Using PBEsol in GPAW, I compute the effective electron mass of one candidate after another among 9 crystals of four elements until one is at 0.46 mₑ to within 0.02 mₑ. Earlier calculations give the following minimum direct gaps for the candidates:

```
candidate,minimum direct gap (eV)
Sr2TiPbO6 (P4mm),1.47
YSc2InN4 (Pmmm),0.70
BaSnP2O8 (P-3m1),3.68
Sr2ZrHfO6 (P4mm),3.71
Ba2SrHf3O9 (Cmmm),3.75
NaGeNO (Pca2_1),2.99
Li2Ga2TeSe3 (C2),1.94
Zn4TeSeS2 (Pmm2),1.16
In2CdGeP4 (I-42m),0.70
```

I go by a trend among crystals of four elements: a larger minimum direct gap usually comes with a larger effective electron mass. The first candidate is Sr2TiPbO6, and its effective electron mass comes out as 0.30 mₑ. Too low. I moved to NaGeNO, whose minimum direct gap is larger (2.99 eV), and got 0.33 mₑ. Below target. Next candidate: Ba2SrHf3O9, minimum direct gap 3.75 eV, which is larger. It gives 0.46 mₑ. That matches 0.46 mₑ within tolerance, so I have my crystal.